**The biaxial strain in the (001) plane at which Co3Cu3Pt2 (P4mm) attains a given density**

For Co3Cu3Pt2 (P4mm), the aim is a density of 13.124 g/cm³, within 0.020 g/cm³, by adjusting the biaxial strain in the (001) plane. Each run is calculated with PBEsol in VASP. No settings other than -3, -2, -1 and 0 % were accessible to the calculations.

A first calculation at 0 % gives 13.037 g/cm³.

Since stretching a crystal usually lowers its density and the present value is too low, -2 % is the natural next setting. It yields 13.241 g/cm³.

By a linear estimate from the last two runs, the target lies at about -0.9 %. The nearest setting, -1 %, yields 13.134 g/cm³.

The result meets the target of 13.124 g/cm³ within the tolerance, so the search stops here.